We look for a lattice parameter c of 6.25 Å, within 0.06 Å, among 9 crystals with the wurtzite structure. Each candidate is calculated separately. The method is rSCAN, the program VASP 6.6.1. The mean atomic mass is already known for every candidate. The table lists it.

| candidate | mean atomic mass (u) |
|---|---|
| AlP | 28.98 |
| AlAs | 50.95 |
| MgSe | 51.64 |
| PdTe | 117.01 |
| InAs | 94.87 |
| AlSb | 74.37 |
| AlN | 20.49 |
| ZnS | 48.72 |
| InSi | 71.45 |

For crystals with the wurtzite structure, earlier results link mean atomic mass and lattice parameter c. Where the mean atomic mass is higher, the lattice parameter c is mostly larger too. This helps us pick candidates. We begin with AlN and obtain 4.97 Å. The result is too low. A crystal with a higher mean atomic mass should help. We choose InSi, at 71.45 u, and get 7.64 Å. Linear estimate puts the mean atomic mass at about 44.92 u, so ZnS (48.72 u) is next. It gives 6.24 Å. So this is the crystal we were looking for.